# Finding a crystal with a given effective electron mass among crystals of space group P3m1

This record follows a search through 10 crystals of space group P3m1 for an effective electron mass of 0.35 mₑ, within 0.01 mₑ. Each candidate is calculated in turn with PBE, using ABINIT 10.8.3. All crystal structures were first relaxed with PBEsol, and the calculations were then done on those structures.

Earlier calculations give the minimum direct gap for every candidate, as shown in the following table.

\begin{tabular}{lr}
\hline
candidate & minimum direct gap (eV) \\
\hline
AlGaInP3 & 1.1 \\
Zn2SeS & 1.5 \\
LuCuBrN & 1.9 \\
Al2InP3 & 1.9 \\
AlGaBN3 & 3.4 \\
AlGa2P3 & 2.0 \\
Cd5HgTe6 & 0.4 \\
CdPbTeSe & 1.4 \\
ZnCd5Se4S2 & 0.7 \\
Cd5SnSe4S2 & 0.7 \\
\hline
\end{tabular}

We rely on a trend seen in earlier results for crystals of space group P3m1. Those with a larger minimum direct gap mostly have a larger effective electron mass. The first candidate is AlGaInP3, whose effective electron mass comes out at 0.12 mₑ. Too low. Moving to a larger minimum direct gap, the search takes AlGa2P3, at 2.0 eV, which returns 0.37 mₑ. The result lies above the target, so the search moves to a smaller minimum direct gap. LuCuBrN, at 1.9 eV, gives 0.35 mₑ. The search therefore ends with this crystal.